Runs with PBEsol in SIESTA are used to find the pressure at which LaSc2SbO6 (R32) reaches a minimum direct gap of 1.097 eV. A deviation of up to 0.006 eV is accepted. Atomic positions and cells were relaxed beforehand with r2SCAN. Calculations are available only at 0, 4, 8, 12 and 16 GPa.

The first run is at 16 GPa. It gives 0.973 eV.
The first run used an extreme setting. Its value was too low. Only settings on one side remain. The next run uses 8 GPa. It gives 1.038 eV.
A straight line through the last two runs reaches the target at about 0.7 GPa. The nearest available setting is 0 GPa. It gives 1.093 eV.
The target of 1.097 eV is reached within the tolerance. The search ends after three runs.